Screening of crystals of four elements for a chosen effective hole mass

To find which of 10 crystals of four elements has an effective hole mass of 1.850 mₑ within 0.020 mₑ, I calculated the candidates one by one using CP2K 2026.2 at the optB88-vdW level. The crystal structures were relaxed beforehand with a different method, PBE+D3(BJ). For each candidate, the band gap was already available from earlier calculations. These values are as follows.

\begin{tabular}{lr}
\hline
candidate & band gap (eV) \\
\hline
CdMoTeO6 (P-42\_1m) & 3.05 \\
WMo2Se4S2 (Cm) & 0.82 \\
WMoSe3S (Cm) & 0.82 \\
ScSbTeSe2 (R3m) & 0.55 \\
WMoSe2S2 (Pm) & 0.85 \\
WMoTe2Se2 (P3m1) & 0.66 \\
Al2BAsN4 (Cm) & 0.82 \\
In6TeSe4S (Cm) & 0.60 \\
ScSb3Te3Se3 (R3m) & 0.68 \\
WMoTeSe3 (Pmn2\_1) & 0.73 \\
\hline
\end{tabular}

In earlier results for crystals of four elements, those with a larger band gap mostly had a larger effective hole mass. I relied on this when choosing the next candidate. A first calculation for WMoTe2Se2 gave 0.937 mₑ. To bring the value up, I chose CdMoTeO6, whose band gap is larger at 3.05 eV. Its result was 1.851 mₑ. That places the crystal within the tolerance, and the search among the candidates ended there.